This search finds the share of Te replaced by S for which the mean nearest-neighbour distance of NbTe2 (CdI2 type) equals 2.80 Å within 0.02 Å. Calculations: r2SCAN+D3(BJ), VASP 6.6.1. Calculations exist for 0, 12.5, 50, 87.5 and 100 % and for no other settings.

The first run, at 12.5 %, gives 2.67 Å.

Below target. With only one run the direction is unclear, so we test 0 %, which gives 2.80 Å.

That matches 2.80 Å within the tolerance, and the search is done.